### Matching a set effective electron mass among crystals of two elements

Target: an effective electron mass of 0.31 mₑ, within 0.03 mₑ, among 11 crystals of two elements. Calculations run one candidate at a time, with vdW-DF-cx in SIESTA. Minimum direct gap of each candidate, from earlier calculations:

| candidate | minimum direct gap (eV) |
|---|---|
| MgH2 (Pbcn) | 3.910 |
| BN (P6_3/mmc) | 3.179 |
| SnF4 (C2/c) | 2.079 |
| SrO2 (I4/mmm) | 3.022 |
| BN (P-6m2) | 4.200 |
| PbO (P4/nmm) | 1.955 |
| Si3N4 (P6_3/m) | 4.310 |
| CF4 (C2/c) | 10.781 |
| AlCl3 (C2/m) | 5.014 |
| BaO (P4/nmm) | 3.366 |
| SnO2 (I4/m) | 1.578 |

Guide for the choice: in earlier results for crystals of two elements, minimum direct gap and effective electron mass mostly rise together, a larger minimum direct gap with a larger effective electron mass.

1. First candidate: BN (P6_3/mmc), with an effective electron mass of 0.44 mₑ.
2. Since the value is too high, SrO2 is tried next for its smaller minimum direct gap of 3.022 eV. It gives 1.02 mₑ.
3. Contrary to the rule of thumb, SrO2 moved away from the target, so the minimum direct gap is not all that matters. The search continues. Since the value is too high, SnO2 is tried next for its smaller minimum direct gap of 1.578 eV. It gives 0.28 mₑ.

That meets the target of 0.31 mₑ: SnO2 gives 0.28 mₑ.